Search among crystals of space group P6_3/mmc for a target linear thermal expansion coefficient at 300 K

This section searches 11 crystals of space group P6_3/mmc for a linear thermal expansion coefficient at 300 K of 13.0 ×10⁻⁶/K, within 0.7 ×10⁻⁶/K. Calculations are done individually with UPET 0.3.1, using PET-OMAD-S. Values of shear modulus for each candidate, from earlier calculations, are listed below.

```
candidate	shear modulus (GPa)
KZnSb	19.7
KZnP	26.9
Nb2AsC	117.3
BaAgBi	22.6
BaLiP	28.0
BaAgAs	29.3
CaSe	10.2
AlAgO2	63.1
Ti2Sn	53.6
InAgO2	30.2
BaAgSb	26.5
```

For crystals of space group P6_3/mmc, earlier results indicate that a higher shear modulus mostly goes with a smaller linear thermal expansion coefficient at 300 K. The next candidate is chosen on this basis.

First run: BaAgAs, with a linear thermal expansion coefficient at 300 K of 17.8 ×10⁻⁶/K.

Too high. Moving to a higher shear modulus, the next run is Ti2Sn (shear modulus 53.6 GPa), with a result of 13.2 ×10⁻⁶/K.

The result matches the target, which identifies this crystal as the one sought and ends the search.